Among 13 crystals that contain silicon, one is wanted with a maximum zone-centre phonon frequency without LO shift of 212.4 cm⁻¹, give or take 20.0 cm⁻¹. The maximum zone-centre phonon frequency without LO shift comes from MACE-MPA-0 calculations in MACE, run for one candidate at a time. The mean nearest-neighbour distance of each candidate comes from earlier calculations and is collected in the following table.

| candidate | structure | mean nearest-neighbour distance (Å) |
|---|---|---|
| Hf2WMoSi8 | C222 | 2.593 |
| ZnPt6Si | P4/mmm | 2.744 |
| Fe2SiGe | Pmn2_1 | 2.326 |
| Si7Ge3C4 | Imm2 | 2.020 |
| ScSiO | R-3m | 2.203 |
| ZrPtSi2 | Pmn2_1 | 2.579 |
| Ni4Si3Ge | R3 | 2.373 |
| BaZrIr6Si4 | P6/mmm | 2.560 |
| Ta2SiGe | Pmmm | 2.632 |
| ZrNbSi2O8 | I-4 | 1.751 |
| Ga4SiPb | R3m | 2.728 |
| Y2WSiO8 | I-4 | 1.852 |
| ZrTi2VSi8 | Pmm2 | 2.503 |

For crystals that contain silicon, earlier results point to a simple pattern: the mean nearest-neighbour distance and the maximum zone-centre phonon frequency without LO shift tend to move in opposite directions. A larger mean nearest-neighbour distance mostly means a lower maximum zone-centre phonon frequency without LO shift, and the choice follows from that.

1. A first calculation for ZrPtSi2 yields a maximum zone-centre phonon frequency without LO shift of 314.6 cm⁻¹.
2. That is too high, so the next candidate has a larger mean nearest-neighbour distance: ZnPt6Si, with 2.744 Å. It gives 186.8 cm⁻¹.
3. Drawing a straight line through the two latest results, the target should lie near a mean nearest-neighbour distance of 2.711 Å. The closest remaining candidate is Ga4SiPb (2.728 Å), which yields 212.8 cm⁻¹.

This crystal is within the tolerance, and the search is complete.